Which of the films that contain tin has the wanted ionisation energy?

We want to find, among 11 films that contain tin, a crystal with an ionisation energy of 4.57 eV, allowing 0.07 eV either way. The ionisation energy is calculated one candidate after another with PBEsol in VASP 6.6.1.

Earlier calculations give the band gap of each candidate, as listed in the table below.

| candidate | crystal structure | film | band gap (eV) |
|---|---|---|---|
| SnS2(001) | Fd-3m | 10.3 Å | 0.866 |
| ZrSnS4(110) | – | 8 Å, S at the surface | 0.893 |
| Hf3SnO8(001) | Immm | 6.8 Å | 3.186 |
| PbSnS2(010) | Amm2 | 10.3 Å | 0.837 |
| HfSnS4(110) | – | 8 Å, S at the surface | 0.900 |
| Si2GeSnC2(010) | Cm | 6.9 Å | 0.234 |
| LiZnSnAs2(11-20) | – | 8 Å, Zn at the surface | 0.189 |
| GeSnTeSe(010) | Cm | 8.4 Å | 0.486 |
| Ca2ZrSnS6(010) | P2_1/c | 10.5 Å | 0.888 |
| NaSnN(11-20) | P6_3mc | 8.3 Å | 0.608 |
| GeSn4Te5(11-20) | R-3m | 4.4 Å | 0.548 |

Earlier results for films that contain tin show that those with a larger band gap mostly have a higher ionisation energy, and we use this to guide the choice among the candidates.

The first candidate is Hf3SnO8(001), and its ionisation energy comes out as 7.62 eV. The value lies above the target, so the next candidate should have a smaller band gap. We take HfSnS4(110), with 0.900 eV, and obtain 6.18 eV. This is too high, so we turn to a crystal with a smaller band gap: LiZnSnAs2(11-20), whose band gap is 0.189 eV. It gives 4.63 eV. This crystal is therefore the one we were looking for.